## Solution: a crystal among crystals that contain tin with a set minimum direct gap

We search 13 crystals that contain tin for a minimum direct gap of 4.083 eV, allowing 0.100 eV. The candidates are calculated one after another with GLLB-SC, using GPAW. The geometry of each crystal was taken from a previous relaxation with r2SCAN+D3(BJ).

The following table gives the known mean atomic mass for each candidate.

\begin{tabular}{lrr}
\hline
candidate & structure & mean atomic mass (u) \\
\hline
GeSnSe3S & P3m1 & 77 \\
CdSnO2 & P4mm & 66 \\
Sn2Se3S & P2/m & 84 \\
HgSnSe2 & R3m & 119 \\
SnSeS & P3m1 & 77 \\
SnF4 & I4/mmm & 39 \\
SnSeS & Cm & 77 \\
SnSeS & Pm & 77 \\
ZnSn3O4 & I4mm & 61 \\
HfSn2S6 & P-3m1 & 68 \\
Sn2Se3S & P-3m1 & 84 \\
SnO2 & P6\_3mc & 50 \\
Sn3Se2S4 & P-1 & 71 \\
\hline
\end{tabular}

The choice is guided by earlier results for crystals that contain tin, in which a higher mean atomic mass mostly comes with a smaller minimum direct gap.

1. For the first candidate, HgSnSe2, the calculation gives 0.792 eV.
2. Too low. A lower mean atomic mass should help, so the next candidate is Sn2Se3S (P2/m), with a mean atomic mass of 84 u. It gives 1.636 eV.
3. The value falls short of the target, which points to a crystal with a lower mean atomic mass. ZnSn3O4 has 61 u, and its calculation gives 2.909 eV.
4. A linear estimate based on the last two results points to a mean atomic mass of about 40 u. We take SnF4, whose mean atomic mass of 39 u is closest among those left, and get 6.989 eV.
5. From a straight line through the two latest results, we expect the target near a mean atomic mass of 55 u. The nearest remaining candidate is SnO2, with 50 u, which gives 4.083 eV.

Its value matches the target of 4.083 eV within the tolerance, and the search stops after five runs.